The pressure at which the band gap of Y2AlFeO6 (Fm-3m) reaches 1.776 eV, within 0.010 eV, is sought. It is determined by calculations with PBE+U in VASP 6.6.1. Prior to these calculations, all structures were relaxed using PBE. Runs are limited to the following settings: 0, 5, 10 and 20 GPa.

A first calculation is made at 20 GPa, with the result 1.635 eV. The first run was made at an extreme of the available settings, and the value obtained was too low. Only the settings on one side therefore remain, and 5 GPa is taken next. It gives 1.855 eV.

A linear estimate from the last two results places the target near 10.4 GPa. The closest setting available is 10 GPa, which yields 1.780 eV. The tolerance is met, and no further runs are needed. In all, three runs were made.